I wanted one of 9 point defects in crystals that contain zinc with a substitution energy of 0.4 eV, within 0.1 eV. The candidates were calculated one by one with MACE-MPA-0+D3(BJ) in MACE.

Earlier calculations give the following change in volume per atom for the candidates:

| candidate | crystal structure | defect | change in volume (%) |
|---|---|---|---|
| MgZn7O8 | Amm2 | Ag-doped, cell of 32 atoms | 1.7 |
| ZnHg2Te3 | C2 | Ag-doped, cell of 24 atoms | −1.5 |
| ZnTe | zinc blende | In-doped, cell of 32 atoms | 0.5 |
| ZnIn2SnAs4 | I-42m | Au-doped, cell of 32 atoms | 0.4 |
| ZnO | rock salt | Al-doped, cell of 32 atoms | −0.3 |
| Zn5Te4Se | R3m | Ag-doped, cell of 40 atoms | 0.8 |
| ZnSiN2 | R3m | Cu-doped, cell of 28 atoms | −1.1 |
| ZnCdSeS | P3m1 | Cl-doped, cell of 32 atoms | 0.1 |
| Zn2SiO4 | I-42d | In-doped, cell of 28 atoms | 4.8 |

Earlier results for point defects in crystals that contain zinc show that a larger change in volume per atom mostly goes with a higher substitution energy, so that's a useful guide for picking the next candidate.

1. The first candidate is Al-doped ZnO, and its substitution energy comes out at −2.7 eV.
2. Too low means going to a larger change in volume per atom. For Ag-doped MgZn7O8 (change in volume per atom 1.7 %) the result is 3.4 eV.
3. From the last two results, a linear estimate gives a change in volume per atom of about 0.7 %. Of the remaining crystals, Ag-doped Zn5Te4Se is nearest with 0.8 %. Its result is 1.1 eV.
4. The linear estimate from the last two results is a change in volume per atom of about 0.5 %. In-doped ZnTe comes closest among those left, with 0.5 %, and gives 0.4 eV.

This crystal fits 0.4 eV, which means the search is over after four runs.